Which of the crystals that contain zinc has the mean nearest-neighbour distance I want?

I look for a mean nearest-neighbour distance of 2.642 Å, within 0.010 Å, among 11 crystals that contain zinc. The calculations are done with rSCAN in GPAW 26.7.0, one crystal at a time.

The table below lists the mean atomic mass of each candidate, which is already known.

| candidate | structure | mean atomic mass (u) |
|---|---|---|
| Ti2ZnPd | P4/mmm | 66.88 |
| MgZn2Te3 | P3m1 | 89.64 |
| ZnAlCo | half-Heusler | 50.43 |
| ZnAlGaSiAs4 | I-4 | 61.23 |
| ZnIn2Te4 | I-4 | 115.06 |
| ZnTe | zinc blende | 96.49 |
| MgZn2Pb3Te6 | P3m1 | 128.52 |
| ZnCu | CsCl type | 64.46 |
| ZnHgS2 | P3m1 | 82.52 |
| ZnGa2Te4 | I-4 | 102.18 |
| ZnBeS2 | P3m1 | 34.63 |

Earlier results for crystals that contain zinc show that those with a higher mean atomic mass mostly have a larger mean nearest-neighbour distance. I use this to guide my choice.

I start with ZnCu, whose mean nearest-neighbour distance comes out at 2.530 Å.

The result is too low. The next candidate should have a higher mean atomic mass, so I take ZnHgS2, with 82.52 u, and obtain 2.386 Å.

Contrary to what the rule of thumb suggests, ZnHgS2 is further from the target than before. The mean atomic mass alone does not settle the matter, so I go on. Since the value lies below the target, I choose a crystal with a higher mean atomic mass. This is ZnIn2Te4 (115.06 u), which gives 2.705 Å.

A straight line through the last two results puts the target at a mean atomic mass of about 108.63 u. Of the crystals left, ZnGa2Te4 comes nearest, at 102.18 u, and it gives 2.639 Å.

That meets the target 2.642 Å within the tolerance, so the search ends with this crystal.